Search over isotropic strain for the volume per atom of Pd (fcc)

Goal: find the isotropic strain at which the volume per atom of Pd (fcc) reaches 14.1 Å³, within 0.2 Å³. Calculated with PBE in the unnamed plane-wave code. Settings are limited to -2.55, 0, +0.83, +2.93, +3.16 and +3.97 %. Other values cannot be run.

First run at 0 %: 15.3 Å³. −2.55 % is next, because a stretched lattice has more volume per atom and the value so far is too high. It gives 14.2 Å³. This is within the tolerance of the target. The search ends.